Among 13 crystals that contain tungsten, the task is to find one with a formation energy of -0.147 eV/atom, within 0.030 eV/atom. The formation energy is calculated with rVV10 in the unnamed plane-wave code, one candidate at a time.

For each candidate, the mean nearest-neighbour distance has been calculated before. These values are collected in the table below.

| candidate | structure | mean nearest-neighbour distance (Å) |
|---|---|---|
| W4Te5S3 | Cm | 2.573 |
| Re3WSe6S2 | P3m1 | 2.519 |
| W2Sn2TeSeS6 | P3m1 | 2.568 |
| WMoSe4 | P-6m2 | 2.572 |
| VWSeS3 | P3m1 | 2.433 |
| W3MoSe8 | P-6m2 | 2.572 |
| W2Mo3Se7S3 | Cm | 2.505 |
| WMoTe2S2 | Cm | 2.544 |
| TaWMoS6 | Cm | 2.444 |
| Ag2WSe4 | I-42m | 2.482 |
| WSeS | R3m | 2.488 |
| Ta2W2Te5S3 | P3m1 | 2.670 |
| NbWMo2Te8 | P-6m2 | 2.785 |

In earlier results for crystals that contain tungsten, the mean nearest-neighbour distance and the formation energy mostly rise together, so that a larger mean nearest-neighbour distance tends to mean a higher formation energy. The candidates are picked with this in mind.

The search begins with WMoSe4. Its formation energy is -0.527 eV/atom. This is too low, so the next candidate has a larger mean nearest-neighbour distance: Ta2W2Te5S3, whose mean nearest-neighbour distance is 2.670 Å. It gives -0.364 eV/atom. The result is below the target. We therefore move to a crystal with a larger mean nearest-neighbour distance, namely NbWMo2Te8 (2.785 Å), which gives -0.170 eV/atom. With this result, the search for a crystal near -0.147 eV/atom is complete.